To find which of 15 crystals of space group C2/m has a band gap of 2.0 eV within 0.2 eV, candidates are calculated singly with PBEsol+D3(BJ) in GPAW. Geometries were taken from a prior relaxation with PBE+D3(BJ). The mean atomic mass is already known for each candidate:

| candidate | mean atomic mass (u) |
|---|---|
| MgZnBr4 | 68 |
| Mg2CdCl6 | 42 |
| SbBr3 | 90 |
| Bi2Sb4Te3Se6 | 117 |
| SbSeS | 78 |
| LiBiCl4 | 60 |
| MgZnH4O4 | 16 |
| InAgCl4 | 61 |
| AlBr3 | 67 |
| CaCdCl4 | 49 |
| Mg2BrCl3 | 39 |
| Cd2HgCl6 | 71 |
| CaMg2Cl6 | 33 |
| As2Te2Se | 97 |
| Bi4Te4SeS | 146 |

Among crystals of space group C2/m, a higher mean atomic mass has mostly gone with a smaller band gap in earlier results. The search uses this to pick the next candidate.

The first candidate is Cd2HgCl6, with a band gap of 2.5 eV. Too high, so the search moves to a higher mean atomic mass. SbBr3, with 90 u, gives 2.1 eV. The crystal matches the target of 2.0 eV. The search ends after two runs.